## A target surface energy sought within films that contain tin

This entry records the search for a crystal, among 15 films that contain tin, with a surface energy of 0.89 J/m², within 0.04 J/m². The surface energy is calculated with SevenNet-l3i5 in SevenNet, one candidate at a time.

Earlier calculations provide the mean nearest-neighbour distance for every candidate, as given in the following table.

```
candidate        crystal structure    film  mean nearest-neighbour distance (Å)
SiSn3(110)                   I-42d   5.6 Å                               2.8703
CuAuSn2(001)                  Pnnm   4.3 Å                               2.6634
GeSnTeSe(11-20)                R3m   4.2 Å                               2.6936
CoCu3Sn4(10-10)              P-3m1   7.0 Å                               2.5430
SnF2(111)                 fluorite  16.7 Å                               2.3919
SiGeSnN4(010)               P2_1/m   7.8 Å                               1.7935
Sn2Te5(100)                   C2/m   5.8 Å                               2.9059
Cu2AuSn3(100)                 C2/m  10.9 Å                               2.6607
CuAu3Sn4(100)                 C2/m  10.8 Å                               2.6921
SnPbTe2(11-20)                R-3m   6.9 Å                               3.0735
Ni3Sn(0001)               P6_3/mmc   4.3 Å                               2.5436
LiSn(110)                     P2/m   8.1 Å                               2.9668
MgSnAs2(11-20)                 R3m   8.6 Å                               2.5878
GeSnO4(100)                   Cmmm  12.9 Å                               1.9288
AgSnBi(11-20)                 R-3m   9.0 Å                               2.8491
```

The search is guided by earlier results for films that contain tin: in these, a larger mean nearest-neighbour distance is mostly accompanied by a lower surface energy.

For the first candidate, CuAu3Sn4(100), the calculation yields 0.58 J/m².

With the value too low, SnF2(111) is chosen next for its smaller mean nearest-neighbour distance of 2.3919 Å. The calculation returns 0.05 J/m².

With SnF2(111), the value departs from the target rather than approaching it, so the mean nearest-neighbour distance cannot be the sole guide. The search is continued. With the value too low, SiGeSnN4(010) is chosen next for its smaller mean nearest-neighbour distance of 1.7935 Å. The calculation returns 1.62 J/m².

The straight line defined by the last two results meets the target at a mean nearest-neighbour distance of approximately 2.0717 Å. The next calculation is therefore for GeSnO4(100), whose mean nearest-neighbour distance of 1.9288 Å is the closest available, and it gives 0.91 J/m².

The result is within the tolerance, and the search ends with this crystal.